You wanted to know what strain along [11-20] under uniaxial stress brings the volume per atom of WSeS (P-3m1) to 18.61 Å³, give or take 0.02 Å³. I ran PBE+D3(BJ) calculations in GPAW to find out. The set-up only allows runs at -1.5, -0.75, 0, +0.75 and +1.5 %, so I can't check any intermediate values.

The first run, at 0 %, gave 18.57 Å³.

Because stretching a crystal usually gives it more volume, a value that is too low tells you which side of the range to search. I therefore went to +0.75 % and got 18.66 Å³.

None of the available settings gets within the tolerance. The target of 18.61 Å³ sits between the results for 0 % and +0.75 %, adjacent settings, and the better of them is 0 % with 18.57 Å³. A linear interpolation suggests the target would be reached at about +0.33 %.